## Locating a crystal with a given shear modulus among crystals that contain aluminium

Here the search runs over 15 crystals that contain aluminium, seeking a shear modulus of 60.88 GPa within 3.00 GPa. We compute one candidate at a time, with SevenNet-l3i5 in SevenNet. From earlier calculations, the candidates have these values of volume per atom:

| candidate | volume per atom (Å³) |
|---|---|
| AlGa2In2As4P (Cm) | 25.263 |
| Al2CoRu (P4/mmm) | 12.690 |
| Al6CuW (P4/mmm) | 14.740 |
| Li2Al3CuO6 (C2/m) | 9.197 |
| AlGaCdTe4 (I-4) | 33.888 |
| Zn6Al3GaO12 (Pm) | 11.075 |
| ZnAlFe2Co4 (P4/nmm) | 11.764 |
| TiNbAl2Ru4 (R-3m) | 14.568 |
| Sr5AlHg4 (P4/mmm) | 32.141 |
| Al3GaIn4S12 (R3) | 20.260 |
| Li4AlGa3O8 (P1) | 11.036 |
| La2AlRuO6 (R-3) | 11.978 |
| Y2ScAlO6 (R-3) | 11.684 |
| LiAlSn2O6 (R3) | 10.932 |
| Zn6Al3GaO12 (Cm) | 11.075 |

Among crystals that contain aluminium, a larger volume per atom has mostly gone together with a lower shear modulus in earlier results, and we use this to choose.

The search begins with AlGa2In2As4P, which gives 29.95 GPa. Since this falls short, we choose a candidate with a smaller volume per atom, namely Al2CoRu (12.690 Å³). Its result is 82.26 GPa. From a straight line through the last two results, the target should lie at a volume per atom of about 17.829 Å³. Among the remaining crystals, Al3GaIn4S12 is closest with 20.260 Å³. Its result is 23.61 GPa. A straight line through the last two results puts the target at a volume per atom of about 15.450 Å³. Of the candidates left, Al6CuW comes nearest (14.740 Å³), and it gives 26.89 GPa. Too low. The next candidate, TiNbAl2Ru4, has a smaller volume per atom (14.568 Å³) and gives 61.92 GPa. The calculation for TiNbAl2Ru4 gives 61.92 GPa, which is within the tolerance. The search took five runs.